The question here is at which pressure the Fermi velocity of ZrTiSi2 (Pmmm) reaches 5.10 ×10⁵ m/s, within 0.03 ×10⁵ m/s, and we answer it with PBEsol calculations in VASP. What we have to work with is a fixed set of settings, namely 0, 4, 8, 12 and 16 GPa.

Our opening run at 12 GPa yields 5.22 ×10⁵ m/s. Too high, but one run alone doesn't show the direction, so we try 8 GPa next and get 5.10 ×10⁵ m/s. That is close enough, and with two runs made the search is finished.